We sought to identify which of 10 crystals that contain silver has a bulk modulus of 49.6 GPa, to within 3.0 GPa, by calculating the bulk modulus of one candidate at a time with SevenNet-0+D3(BJ) in SevenNet 0.13.0.

For reference, the previously calculated mean nearest-neighbour distance of each candidate is given in the table.

| candidate | structure | mean nearest-neighbour distance (Å) |
|---|---|---|
| Ba2AgSbO6 | I4/m | 2.17 |
| LiAgAu2I8 | P-1 | 2.73 |
| YAgSO | Pmm2 | 2.31 |
| LiAgAu2Cl8 | P-1 | 2.37 |
| In2CuAgS4 | Ama2 | 2.35 |
| Mg2GaAgSe4 | I-42m | 2.49 |
| LiAgAu2Br8 | P-1 | 2.52 |
| In4Cu3AgS8 | C2 | 2.33 |
| KNa4AgSb2 | R-3m | 3.00 |
| BaMgAg2P2O8 | P-3m1 | 1.81 |

Among crystals that contain silver, earlier results show that a larger mean nearest-neighbour distance generally goes with a lower bulk modulus. This trend guided the choice of candidates.

The initial candidate was LiAgAu2I8, whose bulk modulus came out at 20.3 GPa. The result lies below the target. The next candidate, Mg2GaAgSe4, has a smaller mean nearest-neighbour distance (2.49 Å) and gave 50.5 GPa. This crystal thus satisfies the target of 49.6 GPa and concludes the search.